Which of 9 films with (110) faces has a maximum atomic spin moment of 2.9 μB, within 0.1 μB? The maximum atomic spin moment is calculated for one candidate at a time, with LDA in FLEUR. Before these calculations, all structures were relaxed with PBEsol.

Below, the density of states near the Fermi level of each candidate is given as found in earlier calculations.

| candidate | crystal structure | film | DOS within 0.2 eV of the Fermi level (states/eV per atom) |
|---|---|---|---|
| FePt(110) | P4/mmm | 9.5 Å | 0.9 |
| GdYN2(110) | P4/mmm | 9.8 Å | 0.0 |
| TiMnCo2(110) | – | 8 Å, Mn at the surface | 0.8 |
| AlCo2Pt(110) | – | 8 Å, Pt at the surface | 1.3 |
| Fe2Ni2Ru(110) | – | 8 Å, Ru at the surface | 1.3 |
| Fe5Ru2(110) | – | 14 Å, Ru at the surface | 1.2 |
| Al2CoCu(110) | P4/mmm | 10.1 Å | 0.6 |
| Al5Fe2Ni7(110) | – | 14 Å, Fe at the surface | 0.7 |
| RaMo2(110) | – | 11 Å, Mo at the surface | 7.3 |

Earlier results indicate that, for films with (110) faces, the maximum atomic spin moment is mostly smaller where the density of states near the Fermi level is higher. The choice of candidates follows this pattern. The search begins with Fe2Ni2Ru(110). Its maximum atomic spin moment is 2.5 μB. Too low. A lower density of states near the Fermi level should help, so TiMnCo2(110) (0.8 states/eV per atom) comes next and yields 3.3 μB. Next comes Fe5Ru2(110), whose density of states near the Fermi level of 1.2 states/eV per atom is closest to the linear estimate of 1.1 states/eV per atom. Its result is 2.2 μB. This is too low, so a crystal with a lower density of states near the Fermi level is tried next: FePt(110), whose density of states near the Fermi level is 0.9 states/eV per atom. It gives 3.0 μB. This crystal is the one that was looked for, and the search ends here.